### Selecting among films with (11-20) faces that contain arsenic by ionisation energy

We screened 11 films with (11-20) faces that contain arsenic for an ionisation energy of 5.238 eV, within 0.020 eV, by calculating one candidate at a time with PBE in VASP.

Prior calculations supplied the band gap for the candidates, which is tabulated as follows.

```
candidate	crystal structure	film	band gap (eV)
Al3B3AsN5(11-20)	–	9 Å, As at the surface	1.502
In5As3P2(11-20)	R3m	4.3 Å	1.650
Al4SbAs3(11-20)	R3m	8.3 Å	0.967
Ga3SbAs2(11-20)	P3m1	4.2 Å	1.261
AlGa2Sb2As(11-20)	P3m1	6.5 Å	0.208
Al2Ga3Sb3As2(11-20)	R3m	4.3 Å	1.298
Al3Ga2AsP4(11-20)	R3m	3.9 Å	2.034
Al3Ga2As5(11-20)	R3m	4.1 Å	1.788
Al4GaSbAs4(11-20)	R3m	4.1 Å	1.746
Al2InAs3(11-20)	P3m1	6.2 Å	0.459
Al3Ga2SbAs4(11-20)	R3m	6.2 Å	0.273
```

Among films with (11-20) faces that contain arsenic, a larger band gap had mostly gone with a higher ionisation energy in earlier results, and this was used to select the next candidate.

First, 5.756 eV was obtained for Al3Ga2AsP4(11-20). This result was too high, so a crystal with a smaller band gap was taken next: Al2InAs3(11-20), with 0.459 eV, gave 5.228 eV. This crystal was accordingly the one sought, and no further candidates were examined after two runs.